I need the strain along [1-100] under uniaxial stress at which InSb (wurtzite) has a mean nearest-neighbour distance of 2.829 Å, with a tolerance of 0.001 Å. To find it I ran r2SCAN calculations in VASP 6.6.1 at several settings. Only the following settings can be run: -1.5, -0.75, 0, +0.75 and +1.5 %.

Starting point: 0 %, with a result of 2.837 Å. It is known that stretching a crystal usually moves its atoms apart. The value I have is too high, so I stepped to −1.5 % on the appropriate side and obtained 2.823 Å.

A straight line through the last two runs reaches the target at about −0.86 %. The nearest available setting is −0.75 %, which gives 2.829 Å. That meets the target within tolerance. I ended the search after three runs.